Finding among crystals that contain indium a crystal with a target band gap

Out of 10 crystals that contain indium, the aim was to find one with a band gap of 0.427 eV, allowing 0.100 eV. Candidates were calculated one after another with r2SCAN+rVV10 in the unnamed code. The table below lists the formation energy of each candidate, taken from earlier calculations.

\begin{tabular}{lr}
\hline
candidate & formation energy (eV/atom) \\
\hline
In2Ni (P4/mmm) & -0.135 \\
InBO3 (R-3c) & -2.339 \\
ScInSiS (P3m1) & -0.763 \\
GaIn3O6 (R3) & -1.935 \\
Nb8In (I4/mmm) & -0.018 \\
In2B4AsN5 (Cm) & -0.488 \\
InAu4Sn2Sb (I4/mmm) & -0.097 \\
InS (P-6m2) & -0.751 \\
YIn3O6 (R3) & -2.379 \\
ScInTe3 (Cmc2\_1) & -0.920 \\
\hline
\end{tabular}

Earlier data on crystals that contain indium showed a higher formation energy mostly paired with a smaller band gap. The next candidate was chosen with this in mind.

Starting with InBO3, we found a band gap of 3.627 eV. Being too high, the result led to the choice of InAu4Sn2Sb, a crystal with a higher formation energy of −0.097 eV/atom, which yielded 0.000 eV. The linear estimate from the last two runs was a formation energy of about −0.361 eV/atom. Among the crystals left, In2B4AsN5, at −0.488 eV/atom, was nearest, and its calculation gave 0.000 eV. The last value fell short of the target, so ScInSiS, with its lower formation energy of −0.763 eV/atom, was calculated next, giving 0.000 eV. The value lay below the target, so the search moved to a lower formation energy. For ScInTe3, with −0.920 eV/atom, the calculation gave 0.746 eV. After five runs, the search was stopped. The results gathered and the guiding rule placed the formation energy of the wanted crystal between −0.920 eV/atom and −0.763 eV/atom, but no remaining candidate had a value there. Of the crystals computed, ScInTe3 came closest, with 0.746 eV.